The question here is which pressure brings the density of MoS2 (P6_3/mmc) to 5.405 g/cm³ within 0.020 g/cm³, and we address it with LDA in CP2K. Only the settings 0, 1.5, 3 and 4.5 GPa were available for the calculations, and any answer must be drawn from them.

We begin at 0 GPa, which yields 5.234 g/cm³. The value so far was too low. Because pressure raises the density, the next run used 3 GPa, which gave 5.463 g/cm³.

With the target bracketed by the runs at 0 GPa and 3 GPa, the next calculation at 1.5 GPa gives 5.359 g/cm³. No setting reached the target. The neighbouring settings 1.5 GPa and 3 GPa bracket 5.405 g/cm³, but neither result falls within the tolerance. The closer of the two is 1.5 GPa, at 5.359 g/cm³, and a straight line between the two results reaches the target at about 2.2 GPa.